Target: a work function of 4.97 eV for TiTaTe2S2 (single layer), within 0.01 eV. Setting varied: biaxial strain in its plane. Method: LDA in VASP 6.6.1. Values are available at -2, -1, 0, +1 and +2 %. Other settings have no entries.

We start at −1 %. This gives 4.86 eV. The result is below the target. A second run at 0 % shows the direction. It gives 4.90 eV. A straight line through the last two runs reaches the target at about +1.7 %. The nearest available setting is +2 %. It gives 4.97 eV. This is close enough to 4.97 eV. The search is complete.